The aim is to find the biaxial strain in the (0001) plane at which the electronic permittivity of MgZnO2 (R3m) equals 3.85 to within 0.01. I use PBE calculations carried out with VASP 6.6.1. For this question I was limited to -1.6, -0.8, 0, +0.8 and +1.6 %.

At +1.6 %, the first calculation yields 3.89. My first result, obtained at one limit of the settings, exceeded the target. With only one direction left to explore, I ran +0.8 % next and obtained 3.85. This matches the target of 3.85 within the tolerance, so I stopped the search after two runs.